Goal: a density of 7.07 g/cm³ for Ni4Si3Ge (Pm), within 0.01 g/cm³, by choosing the share of Ni replaced by Co. Method: LDA, run in CP2K 2026.2. Only the settings 0, 25, 50, 75 and 100 % are open to us.

The search starts at 25 %, which gives 6.96 g/cm³. Too low so far. We cannot yet tell which way to move. The second run, at 50 %, yields 7.03 g/cm³. Fitting a straight line to the last two runs gives about 64 %. So the next run is at 75 %. It gives 7.08 g/cm³. That result is close enough to the target of 7.07 g/cm³. The search stops here.